Calculations with PBEsol in GPAW are used to locate the biaxial strain in the (010) plane at which the density of SnSiO4 (Cmmm) reaches 5.75 g/cm³ to within 0.02 g/cm³. Runs are limited to -1.2, 0, +1.2 and +2.4 %, and no intermediate settings are available.

At 0 %, the starting point, the result is 5.86 g/cm³. Physically, stretching a crystal usually lowers its density. As the value so far is too high, the next run was made with +1.2 %, which yields 5.74 g/cm³. This value, 5.74 g/cm³ at +1.2 %, meets the target of 5.75 g/cm³, so two runs were sufficient. The interpolated setting for exactly 5.75 g/cm³ is about +1.10 %.